At which share of C replaced by B does the distance to the site's neighbours of TiTa2NbC4 (Cmmm) reach 2.2484 Å, within 0.0010 Å? Calculations with r2SCAN in VASP 6.6.1 answer this. For this question the available settings are 0, 6.25, 12.5 and 25 %, and the answer must be drawn from among them.

At 0 %, the starting point, the result is 2.2201 Å. The first run used a setting at one end of the available range, and its value came out too low. Only the settings on one side of it therefore remain, and the next is 6.25 %, which gives 2.2356 Å. A straight line through the last two points meets the target at about 11.4 %. The nearest available setting, 12.5 %, yields 2.2380 Å. Continuing in the same direction to 25 %, since the last step fell short, we find 2.2478 Å. The result meets the target of 2.2484 Å within the tolerance, which ends the search after four runs.

The following table summarizes the runs just described, listed in the order in which they were made.

| share replaced (%) | mean distance to neighbours (Å) |
|---|---|
| 0 | 2.2201 |
| 6.25 | 2.2356 |
| 12.5 | 2.2380 |
| 25 | 2.2478 |